Runs with PET-MAD-S 1.6 in UPET 0.3.1 determine at which share of As replaced by Se the lattice parameter c of ZnSnAs2 (R3m) equals 21.570 Å, within 0.060 Å. For this question, the workflow performs runs at 0, 7.14, 12.5 and 25 % and at no intermediate setting.

A first run at 12.5 % returns 20.471 Å. The first result falls short of the target, but one point does not fix the direction. A run at 0 % gives 20.418 Å. The last step went the wrong way, so the next run moves to the other side, to 25 %. It gives 21.580 Å. That is within the tolerance, which ends the search after three runs.